## Worked solution: matching the mean nearest-neighbour distance of CoMoSi (P-62m) by choice of strain along [11-20] under uniaxial stress

The task is to find the strain along [11-20] under uniaxial stress that brings the mean nearest-neighbour distance of CoMoSi (P-62m) to 2.3547 Å within 0.0010 Å. I use PET-MAD-S 1.6 in UPET 0.3.1 for each run. I can only carry out calculations at -1.5, -0.75, 0, +0.75 and +1.5 % and at no other setting.

I start at 0 %, which gives 2.3629 Å. So far the value is too high. From physics, stretching a crystal usually moves its atoms apart. I therefore continue with −1.5 %, and the result is 2.3453 Å. A straight line through the last two runs reaches the target at about −0.70 %. The nearest available setting is −0.75 %, which gives 2.3544 Å. This satisfies the tolerance, so no further run is needed.